# Screening of crystals of space group Cm for a target band gap

Which of 13 crystals of space group Cm has a band gap of 1.904 eV within 0.100 eV? To answer this, the band gap was calculated candidate by candidate using optB88-vdW in SIESTA 5.4.2. Structural relaxation was carried out beforehand with PBEsol.

The following table lists the known mean atomic mass of each candidate.

<table>
<tr><th>candidate</th><th>mean atomic mass (u)</th></tr>
<tr><td>Hf2Nb3CN4</td><td>70.4</td></tr>
<tr><td>AlGa2InO6</td><td>37.7</td></tr>
<tr><td>AlGaO3</td><td>28.9</td></tr>
<tr><td>Si7SnC8</td><td>25.7</td></tr>
<tr><td>TaNb5AsP5</td><td>72.9</td></tr>
<tr><td>Ga3In3Sb2AsP3</td><td>80.4</td></tr>
<tr><td>Si4GeC3</td><td>27.6</td></tr>
<tr><td>YSc2Al3N6</td><td>28.7</td></tr>
<tr><td>Al3GaIn2N6</td><td>38.7</td></tr>
<tr><td>AlGa2As3</td><td>65.2</td></tr>
<tr><td>Al6As5P</td><td>47.3</td></tr>
<tr><td>Al3Ga2InP6</td><td>43.4</td></tr>
<tr><td>AlBN2</td><td>16.5</td></tr>
</table>

Among crystals of space group Cm, a higher mean atomic mass has mostly gone with a smaller band gap in earlier results, and the selection was made accordingly.

1. For AlGa2As3, the first candidate, the calculated band gap is 0.739 eV.
2. The result is too low. The next candidate, Al3Ga2InP6, has a lower mean atomic mass (43.4 u) and gives 1.565 eV.
3. The linear estimate from the last two results is a mean atomic mass of about 34.5 u. The closest remaining candidate is AlGa2InO6, with 37.7 u, and it yields 1.957 eV.

With this result within the tolerance, the search is complete. It required three runs.